**Minimum direct gap of SnO2 (single layer) as a function of strain along the line at right angles to a shortest lattice vector under uniaxial stress**

The target is a minimum direct gap of 3.50 eV ± 0.01 eV for SnO2 (single layer). The required strain along the line at right angles to a shortest lattice vector under uniaxial stress is found from PBE runs in FLEUR. The calculations use structures previously relaxed with PBEsol. The accessible settings are restricted to -1, 0, +1 and +2 %.

The first run, at 0 %, gives 3.46 eV. Too low, but the trend is not yet known. A second run at +1 % yields 3.38 eV. The last step moved the wrong way. The next run, at −1 %, gives 3.50 eV. With this result within tolerance, the search for 3.50 eV ends.